Here we search for the biaxial strain in the (001) plane that gives MnCoNiPd (Pmm2) a mean nearest-neighbour distance of 2.493 Å, within 0.002 Å. Each run is a calculation with MACE-MPA-0 in MACE. Only the settings 0, +1.5, +3 and +4.5 % can be used for the runs, so we have to pick from this list.

Our first run is at 0 %. It gives 2.517 Å.

Here is what we know so far: the first run used the end of the range, and its value is too high. The remaining settings all lie on one side of it. Trying +1.5 % next, we get 2.506 Å.

With a straight line through the two latest results, we expect the target near +3.3 %. The nearest setting we have is +3 %, and there we get 2.493 Å.

That is close enough to the target of 2.493 Å, so the search stops here after three runs.